Question: what biaxial strain in the (001) plane gives CaMgTa2N4 (I-4m2) a mean nearest-neighbour distance of 2.172 Å, within 0.002 Å? Runs at several settings with PET-OMat-S in UPET answer it. Possible runs are restricted to the settings -2.25, -1.5, -0.75 and 0 %.

We start at 0 % and obtain 2.208 Å. So far the result is too high. From physics we know that stretching a crystal usually moves its atoms apart. Following that, the next run is at -1.5 %, which gives 2.190 Å. Not far enough yet. The next setting, -2.25 %, lies further in the same direction and gives 2.173 Å. Since this lies within the tolerance, the setting is accepted and the search ends.